## Searching crystals that contain tellurium for a given heat capacity at 300 K

Goal: find, among 11 crystals that contain tellurium, a crystal with a heat capacity at 300 K of 25.89 J/(K·mol of atoms), within 0.10 J/(K·mol of atoms). We run PET-OMAD-S in UPET on one candidate at a time. The table below gives the mean atomic mass for all candidates, known in advance.

| candidate | mean atomic mass (u) |
|---|---|
| Ca4TeSe3 (Pm-3m) | 65.60 |
| Mg3ZnTe4 (P-43m) | 81.09 |
| AgBiTe2 (R-3m) | 143.01 |
| Ba2TeSe (P4/mmm) | 120.31 |
| ZnCd2HgTe4 (P-4m2) | 125.15 |
| Zn4Te3Se (P-43m) | 90.41 |
| CaAgTeF (P4/nmm) | 73.64 |
| LiYTe2 (R-3m) | 87.76 |
| MgTe (wurtzite) | 75.95 |
| Sn3Te2S (P-3m1) | 107.23 |
| Be4Te3S (P-43m) | 56.36 |

So to pick the next candidate, we lean on what earlier results show for crystals that contain tellurium: those with a higher mean atomic mass mostly have a higher heat capacity at 300 K. Starting with MgTe, the result is 23.50 J/(K·mol of atoms). Since the result is below the target, we pick ZnCd2HgTe4 with its higher mean atomic mass of 125.15 u. That gives 24.38 J/(K·mol of atoms). This is too low. A crystal with a higher mean atomic mass is next. This is AgBiTe2, with a mean atomic mass of 143.01 u. It gives 25.91 J/(K·mol of atoms). That's within the tolerance of the target, so we have found our crystal.